We have 14 crystals of space group C2/m and want one whose mean nearest-neighbour distance is 2.226 Å, give or take 0.040 Å. We calculate the mean nearest-neighbour distance for one candidate after another with MACE-MPA-0 in MACE 0.3.16. The table gives the mean atomic mass of each candidate, which we know from the start:

| candidate | mean atomic mass (u) |
|---|---|
| LaSc4InN6 | 43.13 |
| Bi4PBrO4 | 101.08 |
| Mg3ZnS4 | 33.32 |
| NbW6 | 170.85 |
| Mg2TiGeO6 | 26.51 |
| Ta2W3 | 182.68 |
| Li2ZnGeO4 | 26.99 |
| Li3Co2SbO6 | 29.70 |
| Pb6SeS5 | 123.54 |
| NiCu2Pt | 95.22 |
| GaBiTe3 | 132.30 |
| Ca2As2O7 | 31.09 |
| Co2Pd | 74.76 |
| ZrSiSn2O8 | 40.39 |

We lean on a trend from earlier results. In crystals of space group C2/m, the ones with a higher mean atomic mass mostly show a larger mean nearest-neighbour distance, and that tells us where to look.

We start with NiCu2Pt, and its mean nearest-neighbour distance comes out at 2.564 Å.

That lands too high. We choose LaSc4InN6, which has a lower mean atomic mass of 43.13 u, and get 2.225 Å.

That is the one we want, so we stop the search after two runs.